To locate the biaxial strain in the (010) plane giving a maximum zone-centre phonon frequency without LO shift of 461.0 cm⁻¹ (within 2.0 cm⁻¹) for Si3Sn (Fmm2), a series of GFN1-xTB calculations was run in tblite. The grid of settings comprised -1.5, -0.75, 0, +0.75 and +1.5 % only.

A first calculation was made at +1.5 % and gave 458.2 cm⁻¹. Since the result from the extreme setting used first was too low, all remaining candidates lay on one side of it. The run with 0 % followed and yielded 473.7 cm⁻¹. The target lay between the results at 0 % and +1.5 %, so the next run was made at +0.75 %, between them. It gave 466.0 cm⁻¹. The settings +0.75 % and +1.5 % are neighbours, and the target of 461.0 cm⁻¹ lay between their results. Neither result fell within the tolerance, so the search ended without a match. The closest was +1.5 % at 458.2 cm⁻¹. A linear estimate between the two put the target near +1.23 %.